Setting the mean nearest-neighbour distance of CuAgHgSnTe4 (I-4) through the biaxial strain in the (001) plane

The mean nearest-neighbour distance of CuAgHgSnTe4 (I-4) should reach 2.6977 Å, within 0.0006 Å. The biaxial strain in the (001) plane needed for this is found from SevenNet-0 calculations in SevenNet. Calculations are available only at the following settings: 0, +0.75, +1.5 and +2.25 %.

At 0 %, the first run yields 2.6864 Å. The value so far is too low. Since stretching a crystal usually moves its atoms apart, the next run uses +0.75 %, which gives 2.6900 Å. By a linear estimate, the target lies at about +2.35 %. The next run uses the nearest available setting, +2.25 %, and gives 2.6981 Å. That meets the target: at +2.25 % the value is 2.6981 Å, after three runs.